Which of 14 zirconium-doped crystals reaches a change in volume per atom of 1.83 %, within 0.10 %, is settled by calculation. With SevenNet-0+D3(BJ) in SevenNet 0.13.0, the candidates are treated one at a time.

Previous calculations provide the distance to the site's neighbours for all candidates. They are shown in the table that follows.

| candidate | crystal structure | defect | mean distance to neighbours (Å) |
|---|---|---|---|
| LuTa2InO8 | P2 | Zr-doped, cell of 48 atoms | 2.141 |
| K2TaNbO6 | R3m | Zr-doped, cell of 40 atoms | 2.103 |
| InSe | P-6m2 | Zr-doped, cell of 32 atoms | 2.622 |
| HfTiPb2O6 | Pmm2 | Zr-doped, cell of 40 atoms | 2.109 |
| ScIn3N4 | Pm-3m | Zr-doped, cell of 32 atoms | 2.288 |
| HfNb3O6 | R-3 | Zr-doped, cell of 40 atoms | 2.120 |
| BaSrTi2O6 | Imm2 | Zr-doped, cell of 40 atoms | 2.088 |
| Hf3SeS5 | P3m1 | Zr-doped, cell of 36 atoms | 2.567 |
| InAs | zinc blende | Zr-doped, cell of 54 atoms | 2.589 |
| Hf2SiGeO8 | I-4 | Zr-doped, cell of 24 atoms | 2.217 |
| YScTa2O8 | P2 | Zr-doped, cell of 48 atoms | 2.152 |
| LiNbO3 | R3c | Zr-doped, cell of 40 atoms | 2.110 |
| YScInN3 | P3m1 | Zr-doped, cell of 24 atoms | 2.303 |
| LiTaO3 | R3c | Zr-doped, cell of 40 atoms | 2.101 |

Within zirconium-doped crystals, earlier results show a larger distance to the site's neighbours mostly paired with a smaller change in volume per atom, and this is what guides the choice here.

The search starts with Zr-doped InSe. Its change in volume per atom is -0.88 %. This is too low, so the next candidate should have a smaller distance to the site's neighbours: Zr-doped HfNb3O6, with a distance to the site's neighbours of 2.120 Å. It gives 0.38 %. To bring the value up, we move to a smaller distance to the site's neighbours and take Zr-doped BaSrTi2O6, at 2.088 Å. The calculation gives 2.64 %. Too high. Following the rule of thumb, we choose Zr-doped LiNbO3, whose distance to the site's neighbours of 2.110 Å is larger, and find 0.71 %. Too low. Following the rule of thumb, we choose Zr-doped K2TaNbO6, whose distance to the site's neighbours of 2.103 Å is smaller, and find 1.83 %. The result meets the target of 1.83 % within the tolerance, and this crystal is the one sought.